# Search over pressure for a target minimum direct gap of NaLiNb2O6 (R3)

The aim is to find the pressure at which NaLiNb2O6 (R3) has a minimum direct gap of 3.320 eV, within 0.007 eV. Each run is a PBE calculation in VASP. Calculations are limited to 0, 3, 6 and 12 GPa.

A first calculation at 0 GPa yields 3.272 eV. Because the first run sat at the edge of the range and its value was too low, the search can only move in one direction. 3 GPa is next and yields 3.295 eV. A linear estimate from the last two runs puts the target near 6.3 GPa. The next run is at 6 GPa, the closest setting available, and gives 3.318 eV. This is within the tolerance, and the search ends after three runs.